## Debye temperature of crystals that contain zirconium: screening for a target value

One candidate at a time, PET-MAD-S 1.6 calculations in UPET are used to find which of 13 crystals that contain zirconium reaches a Debye temperature of 490 K, to within 10 K. Earlier calculations give the volume per atom of all candidates. They are collected in the following table.

```
candidate    structure  volume per atom (Å³)
Zr3NbSi2Ge2         Pm                 17.56
ZrIr3Si3Ge          Pm                 15.74
ZrTaB2            R-3m                 13.44
Ba3ZrSn2O9       P-3m1                 14.36
Zr4PdPt3Ge4      P-43m                 19.58
Zr3TaSi3Ge          Pm                 17.19
Zr3TiN2             Pm                 15.13
Ca3ZrHf2N6        C2/m                 13.01
ZrTa3C2           C2/m                 14.44
ZrHfN2            P4mm                 11.90
Zr2HfAl2N5        R-3m                 10.60
ZrWMo4N6          P3m1                 10.37
ZrHfRu2N4         P2/m                 10.57
```

The selection was guided by earlier results for crystals that contain zirconium, according to which those with a larger volume per atom mostly have a lower Debye temperature.

ZrIr3Si3Ge is calculated first: 344 K. To raise the value, Ca3ZrHf2N6 is calculated (volume per atom 13.01 Å³, smaller): 617 K. A straight line through the last two results puts the target at a volume per atom of about 14.28 Å³. Of those left, Ba3ZrSn2O9 comes nearest (14.36 Å³) and gives 526 K. By the linear estimate, the volume per atom should be about 14.89 Å³. Nearest among the remaining crystals: Zr3TiN2, 15.13 Å³, giving 488 K. This crystal is the one sought, and the search ends here.